# Volume per atom of Hf3TiO8 (P2/m) as a function of biaxial strain in the (100) plane

Aim: to find the biaxial strain in the (100) plane at which the volume per atom of Hf3TiO8 (P2/m) reaches 11.84 Å³, within 0.01 Å³. Method: SCAN calculations in VASP 6.6.1. No setting other than -0.5, 0, +0.5 and +1 % can be used in the runs.

At 0 % the first result is 11.79 Å³. At this stage the result is too low, and stretching a crystal usually gives it more volume. Setting +0.5 % is therefore run next. It gives 11.84 Å³. That lies within the tolerance, and no further runs are needed.